### Finding the biaxial strain in the (001) plane that gives AlGa2InSb4 (Pmm2) the wanted volume per atom

This entry searches for the biaxial strain in the (001) plane at which the volume per atom of AlGa2InSb4 (Pmm2) is 29.995 Å³, allowing 0.040 Å³. r2SCAN calculations in the unnamed code supply the values. For reference, the settings that can be run are -2.4, -1.6, -0.8 and 0 %. Values in between cannot be computed directly.

I start at 0 %, which gives 30.503 Å³. So far the result is too high. It is known that stretching a crystal usually gives it more volume. That points to -0.8 % as the next setting, and it gives 30.238 Å³. The straight line through the two latest points crosses the target at roughly -1.53 %. At -1.6 %, the nearest setting, the value is 29.969 Å³. That is close enough to the target of 29.995 Å³, and the search stops after three runs.